Choosing the shear strain ε_xy for a target shortest interatomic distance in Au (fcc)

This section looks for the shear strain ε_xy that brings the shortest interatomic distance of Au (fcc) to 2.916 Å within 0.003 Å. Each run is a PBE calculation in the unnamed plane-wave code. Calculations are limited to this set: 0, +0.29, +0.57, +0.86, +1.14, +1.43, +1.71 and +2 %.

Our starting point is 0 %, with a result of 2.940 Å.

The first run used the setting at one end of the range, and its result was already too high. That leaves only the settings on one side, so the next run uses +0.29 %, which gives 2.932 Å.

Fitting a straight line to the last two points gives about +0.87 %. The closest setting we can use is +0.86 %, with a result of 2.915 Å.

This is within the tolerance of the target, so the search stops here.